We have 11 crystals of two elements. We want one with an extinction coefficient at 589 nm of 4.9, give or take 0.2. Each candidate is calculated separately with r2SCAN in VASP 6.6.1.

We already know the band gap for every candidate from earlier calculations. Here they are.

```
candidate             band gap (eV)
Pd3Sn (Cu3Au type)              0.0
GaAs (wurtzite)                 0.9
Au5Sn (R32)                     0.0
ZnSe (rock salt)                0.0
Ti5Si3 (P6_3/mcm)               0.0
Cd2Si (antifluorite)            0.0
Al2Te3 (I4_1md)                 2.1
VCu8 (I4/mmm)                   0.0
MgSe (zinc blende)              3.3
In2O3 (R-3c)                    1.8
TaPt (CsCl type)                0.0
```

Earlier work on crystals of two elements gives us a hint. If the band gap is larger, the extinction coefficient at 589 nm is mostly lower. We follow this hint when choosing. The search starts at MgSe. There the extinction coefficient at 589 nm is 0.0. This result is too low. So we pick a crystal with a smaller band gap. We choose GaAs, whose band gap is 0.9 eV. It gives 0.2. The target is higher than this. We move to a crystal with a smaller band gap. That is Pd3Sn, at 0.0 eV. The result is 4.8. So this crystal matches the target of 4.9. We can stop the search now.